### Adjusting biaxial strain in the (0001) plane to reach a specified density in W4Se5S3 (P3m1)

Target: a density of 9.54 g/cm³ (tolerance 0.03 g/cm³) for W4Se5S3 (P3m1), to be reached by adjusting the biaxial strain in the (0001) plane. Method GFN1-xTB, code tblite. Calculations are limited to -2, -1, 0, +1 and +2 %.

Run 1, at 0 %: 9.37 g/cm³. The result so far is too low, and stretching a crystal usually lowers its density. This points to -2 %. Result: 9.70 g/cm³.

From the last two runs, a linear estimate gives roughly -1.0 %. The closest setting that can be used is -1 %. It yields 9.53 g/cm³. That meets the target of 9.54 g/cm³. Search complete.